We look for the share of Mo replaced by Ta that gives ReMo3 (P4/mmm) a lattice parameter c of 3.159 Å, within 0.001 Å, using SevenNet-l3i5 calculations in SevenNet 0.13.0. You may choose from 0, 4.17, 8.33 and 16.67 %, and no other settings are possible.

We start at 8.33 % and obtain 3.167 Å. The value is too high. One run alone does not tell the direction, so we try 16.67 % next and get 3.177 Å. Drawing a straight line through the last two results gives an estimate of about 1.7 %. We run at 0 %, the nearest available setting, and get 3.154 Å. Taking a straight line through the last two points, the target falls at about 3.6 %. Running at the nearest setting, 4.17 %, gives 3.159 Å. This result lies within the tolerance, and the search ends here.